**Screening crystals that contain indium by maximum atomic spin moment**

Here the target is a maximum atomic spin moment of 3.07 μB, within 0.20 μB. There are 11 crystals that contain indium to choose from. We work through them one at a time with PBE+U in VASP.

Each candidate's volume per atom is already known from earlier work. Here they are.

```
candidate    structure  volume per atom (Å³)
InFeCoO4          Imma                  12.1
V2Mn3In3O14       P31m                  14.2
GdMg8In4          C2/m                  23.9
In2Fe4O9          Pbam                  15.5
In2NiO4             C2                  12.5
Ca2CrInO5         Ima2                  14.4
InNiCuF6        P4_2nm                  13.3
Ba2MnInF9         P2_1                  17.0
Eu5Zn5In         P-6m2                  27.4
Cr2In6SnO8        Immm                  17.5
MnInF4          I4/mcm                  16.2
```

We use a rule from earlier results for crystals that contain indium. A larger volume per atom usually comes with a larger maximum atomic spin moment. This guides the choice. First up is MnInF4, with a result of 3.87 μB. Too high. The next candidate should have a smaller volume per atom. We take Ca2CrInO5 (14.4 Å³), which gives 2.94 μB. That matches 3.07 μB. The search ends after two runs.